### Search over share of N replaced by P for a target lattice parameter a of BN (wurtzite)

Task: find the share of N replaced by P at which BN (wurtzite) has a lattice parameter a of 2.7198 Å ± 0.0300 Å, using PET-OMAD-S in UPET. Only 0, 25, 50, 75 and 100 % are available as settings for the runs.

Starting point: 50 %, giving 2.9047 Å.

Too high. With a single point the direction is unknown, so we try 25 %, which gives 2.7406 Å. That meets the target 2.7198 Å within the tolerance. Search complete after two runs.